## Share of Ge replaced by Si required for a given lattice parameter b of Co3NiGe2 (Pm)

This entry determines the share of Ge replaced by Si at which the lattice parameter b of Co3NiGe2 (Pm) reaches 3.713 Å, within 0.005 Å, using r2SCAN calculations in VASP 6.6.1. Of all possible settings, only 0, 25, 50, 75 and 100 % are covered by calculations.

The first run, at 25 %, gives 3.789 Å. Too high, and with only one point the trend is unknown. A run at 50 % gives 3.748 Å. A straight line through the last two runs reaches the target at about 71 %. The nearest available setting is 75 %, which gives 3.729 Å. Drawing a straight line through the two latest results puts the target near 96 %. At 100 %, the nearest setting, the result is 3.703 Å. No setting meets the target. Neighbouring settings 75 % and 100 % give results on either side of 3.713 Å, both outside the tolerance. Of the two, 100 % comes closest with 3.703 Å, and a linear interpolation places the target at about 90 %.